We want to find the biaxial strain in the (100) plane at which Fe7Ni (Pmmm) has an in-plane stress of -1.5 GPa, within 0.3 GPa. The runs are done with PET-OMat-S in UPET. Keep in mind that calculations are available only at -2, -1, +1 and +2 %, so the answer has to be one of these settings.

The first run, at +2 %, gives 3.4 GPa.

So far the result is too high. Recall that more stretching needs more tensile stress. Following that, we try -1 % next and obtain -1.6 GPa.

This is within the tolerance, so the search stops here.